Searching crystals that contain niobium for a wanted volume per atom

Using PET-MAD-S 1.6 in UPET 0.3.1, we calculate the volume per atom of 13 crystals that contain niobium one at a time until one comes to 10.38 Å³, within 0.30 Å³. The mean atomic mass needs no new calculation. The values for all candidates are these:

| candidate | structure | mean atomic mass (u) |
|---|---|---|
| MgNb6In | Pm-3 | 87.1 |
| Nb4MoN5 | Immm | 53.8 |
| Ta2NbWSe8 | P2/m | 105.9 |
| TiNb2MoS8 | Pm | 48.8 |
| TaNb4C2N3 | Pm | 61.9 |
| Nb2VCN2 | I4/mmm | 46.1 |
| HfTa2Nb2C5 | R-3m | 78.6 |
| NbAl2Ir | P4/mmm | 84.8 |
| Nb3Sb | Pm-3n | 100.1 |
| Zr2NbN3 | P-6m2 | 52.9 |
| HfTa2NbC4 | Cm | 85.2 |
| NbPtRu2 | Heusler | 122.5 |
| ZrNb4C2N3 | R-3m | 52.9 |

Among crystals that contain niobium, a higher mean atomic mass has mostly gone together with a larger volume per atom in earlier results. This helps us decide which candidate to try.

1. We start with ZrNb4C2N3, which gives 11.36 Å³.
2. The result is above the target, so we pick a crystal with a lower mean atomic mass. Nb2VCN2, at 46.1 u, gives 10.46 Å³.

Its value matches the target of 10.38 Å³ within the tolerance, so this is the crystal the search was meant to find.